## Determination of the biaxial strain in the (0001) plane that sets the volume per atom of ZrVN2 (P-3m1)

The task is to find the biaxial strain in the (0001) plane at which the volume per atom of ZrVN2 (P-3m1) reaches 9.863 Å³, within 0.030 Å³. This is determined by calculations with PBEsol in the unnamed code. Calculations are available only at the following settings: -4.5, -3, -1.5 and 0 %.

At 0 %, the calculated value is 10.284 Å³. So far the value is too high. It is known that stretching a crystal usually gives it more volume. The next setting is therefore -3 %, which gives 9.870 Å³. The result is within the tolerance, so no further runs are needed. Total: two runs.